### Memo: pressure needed to reach a target volume per atom for MnHgPb2O4 (P4/mmm)

This memo reports a search for the pressure at which MnHgPb2O4 (P4/mmm) has a volume per atom of 15.657 Å³, to within 0.100 Å³. All runs use PET-OMat-S in UPET 0.3.1. Runs are available only at 0, 2.5, 5 and 7.5 GPa.

A first calculation at 0 GPa returns 18.586 Å³. Current result: too high. It is known that pressure lowers the volume per atom. That points to 5 GPa, which gives 16.209 Å³.

The last step went the right way but not far enough, so 7.5 GPa, further on, is next. It gives 15.713 Å³. That meets the target: at 7.5 GPa, the result is 15.713 Å³, after three runs in total.

The table below gives every run from this memo, in order of execution.

| pressure (GPa) | volume per atom (Å³) |
|---|---|
| 0 | 18.586 |
| 5 | 16.209 |
| 7.5 | 15.713 |